### Finding a target shear modulus among crystals with the rock-salt structure

You wanted to know which of the 8 crystals with the rock-salt structure has a shear modulus of 24.4 GPa, within 3.0 GPa. Since the shear modulus has to be calculated for one candidate at a time, I ran them one after another with SevenNet-0 in SevenNet. From earlier calculations, the mean nearest-neighbour distance of each candidate is already known, as the table below shows.

```
candidate  mean nearest-neighbour distance (Å)
ZrN                                      2.308
NaCl                                     2.844
GeTe                                     3.004
MgO                                      2.127
PbS                                      3.005
ZrP                                      2.651
SnS                                      2.925
GeS                                      2.724
```

In earlier results for crystals with the rock-salt structure, the ones with a larger mean nearest-neighbour distance mostly have a lower shear modulus, so I picked candidates with that in mind.

To begin with I took ZrP, which gave 58.5 GPa.

That is too high, so next I took a crystal with a larger mean nearest-neighbour distance: PbS, whose mean nearest-neighbour distance is 3.005 Å. It gave 22.8 GPa.

This is therefore the crystal the search was meant to find, reached after two runs.